# A crystal with the wanted density of states at the Fermi level among crystals of space group P-3m1

To find a density of states at the Fermi level of 0.56 states/eV per atom within 0.02 states/eV per atom among 13 crystals of space group P-3m1, we calculated the candidates one at a time with PBEsol in VASP 6.6.1. Earlier calculations have already provided the volume per atom for all candidates. They are:

```
candidate,volume per atom (Å³)
TlIr2Sn2,19.956
ZnNiSn2,18.687
TlIr2Si2,16.810
Sr2TiNbSe6,24.062
Ti4Al2CN,13.255
TiNbPb2Se6,24.006
TlIr2Pb2,21.388
Ba2TiNbS6,22.380
TlIr2Ge2,17.984
YAl2Si2,19.626
TiWCN,10.113
Ti4Al2CO,13.172
CdCu2SnO4,14.473
```

The choice is guided by earlier results for crystals of space group P-3m1, where the density of states at the Fermi level is mostly lower when the volume per atom is larger.

The search begins with Sr2TiNbSe6, at 0.16 states/eV per atom.

Since that is too low, we pick Ti4Al2CO, whose volume per atom is smaller at 13.172 Å³. Its result is 0.39 states/eV per atom.

The result is below the target, so the next candidate should have a smaller volume per atom. TiWCN, with 10.113 Å³, comes out at 0.71 states/eV per atom.

No match this time. For the target (0.56 states/eV per atom), the results and the selection rule point to a volume per atom somewhere between 10.113 Å³ and 13.172 Å³, and none of the candidates left to try lies there. Closest so far: TiWCN, with 0.71 states/eV per atom.